Our task is to find the share of Ge replaced by Si for which the lattice parameter c of Ge2CSO (Cc) comes to 5.6743 Å, allowing a deviation of 0.0030 Å. The calculations are done with PBE in GPAW. Keep in mind that the search is limited to the settings 0, 25, 50, 75 and 100 %, because runs can only be carried out at these.

We begin at 75 % and obtain 5.5852 Å.

The value is below the target. With only one point we cannot yet say in which direction to move, so we try 50 % next and get 5.6664 Å.

We moved in the right direction but stopped short of the target. Going on to 0 % gives 5.7511 Å.

The results at 0 % and 50 % bracket the target. A run at 25 %, between the two, gives 5.6749 Å.

This result meets the target within the tolerance, so we stopped the search at this point.

For exactly 5.6743 Å, interpolation between the runs points to roughly 26.8 %.